The question in this section is which of 11 crystals that contain lanthanum has an effective electron mass of 1.1 mₑ, to within 0.1 mₑ. The effective electron mass was calculated one candidate at a time with PBEsol in Quantum ESPRESSO 7.5.

Values of the band gap from earlier calculations are available for all the candidates and are listed in the table.

```
candidate    structure  band gap (eV)
LaYV2O8            I-4            2.8
LiLaNb2O7        I-4m2            1.6
La2CdSnO6       P2_1/c            1.3
LaTi2TaO8        I-4m2            2.6
LaYTa2O8            P2            3.9
KLaSe2            R-3m            2.2
LaScAl2O6         Imm2            3.7
Ca3LaTa3O12        R3m            3.1
LaY3Al4O12       Im-3m            3.0
LaNbPb2O6         Pmm2            1.8
LaScTaNbO8         I-4            3.6
```

For crystals that contain lanthanum, earlier results suggest that a larger band gap usually goes with a larger effective electron mass. This trend helped to decide which candidate to try next.

The search started with LaYV2O8, giving an effective electron mass of 2.0 mₑ. Since the result is too high, I moved to LaNbPb2O6, whose band gap is smaller at 1.8 eV, and this gives 0.4 mₑ. A linear estimate based on the last two results suggests a band gap of about 2.2 eV. Of the remaining crystals, KLaSe2 (2.2 eV) lies nearest to this, and its result is 0.6 mₑ. As this is too low, a crystal with a larger band gap was needed, and LaTi2TaO8, at 2.6 eV, gives 1.1 mₑ. The result is within the tolerance of the target, which means this is the crystal being looked for. The search took four runs.